Among 11 crystals with the zinc-blende structure, one with a minimum direct gap of 4.660 eV is sought. The tolerance is 0.200 eV. Calculations use PBE0 in VASP 6.6.1 and cover one candidate per run. The crystal structures had been relaxed with PBE before these calculations. For each candidate, the mean atomic mass is already known. It is given below.

| candidate | mean atomic mass (u) |
|---|---|
| GaSb | 95.7 |
| BeO | 12.5 |
| CdO | 64.2 |
| MgSe | 51.6 |
| InP | 72.9 |
| CdS | 72.2 |
| AlP | 29.0 |
| InSb | 118.3 |
| InAs | 94.9 |
| ZnO | 40.7 |
| AlSb | 74.4 |

Among crystals with the zinc-blende structure, a higher mean atomic mass mostly goes with a smaller minimum direct gap. Earlier results show this. The search uses it as a guide. The search starts with BeO. The calculated minimum direct gap is 10.022 eV. The value lies above the target. So the next candidate should have a higher mean atomic mass. AlSb is chosen, at 74.4 u. Its result is 2.719 eV. By a straight line through the last two points, the target needs a mean atomic mass of about 57.9 u. Of the remaining crystals, MgSe is closest with 51.6 u. It yields 4.202 eV. The last two results define a straight line. It reaches the target near a mean atomic mass of 44.6 u. ZnO is the nearest candidate left, at 40.7 u. It gives 2.981 eV. The result for ZnO moved away from the target. This goes against the rule of thumb. The mean atomic mass is not all that counts. Since the value is too low, AlP follows. Its mean atomic mass of 29.0 u is lower. The calculation gives 4.688 eV. This crystal is the one sought. The search ends after five runs.